Tuning the density of GaInTeSe (Fmmm) through the biaxial strain in the (001) plane

To find the biaxial strain in the (001) plane at which GaInTeSe (Fmmm) attains a density of 5.564 g/cm³, within 0.008 g/cm³, we performed a series of PBE calculations with GPAW. Since runs are possible only at 0, +0.75, +1.5 and +2.25 %, the answer is restricted to these values.

An initial calculation at +1.5 % yields 5.455 g/cm³.

It is known that stretching a crystal usually lowers its density. As the current result was too low, this pointed to 0 % as the next setting, and the run there gave 5.561 g/cm³.

The result is thus within the tolerance, and the search concluded after two runs in total.